The band gap of ScGaN2 (C2/m) should come to 1.08 eV, within 0.01 eV. Calculations in GPAW 26.7.0 with PBEsol show at which biaxial strain in the (001) plane this happens. These calculations use structures relaxed earlier with PBE. Runs are possible only at 0, +1, +2 and +3 %.

The first run, at 0 %, gives 1.13 eV. The opening run takes an extreme setting. Its value comes out too high, so only the settings on one side stay in play. Next is +1 %, which gives 1.08 eV. This meets the target of 1.08 eV within the tolerance, and the search stops.